The task is to find a biaxial strain in the (100) plane for MnSn2 (I4/mcm). At that biaxial strain in the (100) plane, the maximum atomic spin moment should be 2.226 μB, within 0.007 μB. Calculations with WC in SIESTA 5.4.2 answer this. The crystal structures were relaxed beforehand with PBEsol. The settings at which a calculation may be performed are restricted to -2.25, -1.5, -0.75 and 0 %.

The first result is 2.335 μB. It comes from the run at 0 %. The first run used a setting at one end of the range. Its result was too high. Only settings on one side remain. The next run uses -1.5 %. It gives 2.247 μB. The direction was right. The step was too short. So -2.25 % is next, and it gives 2.210 μB. Result: no setting fits. The neighbours -2.25 % and -1.5 % straddle the target of 2.226 μB. Both miss it by more than the tolerance. The closer value is 2.210 μB, for -2.25 %. A straight line between the two results reaches the target at about -1.93 %.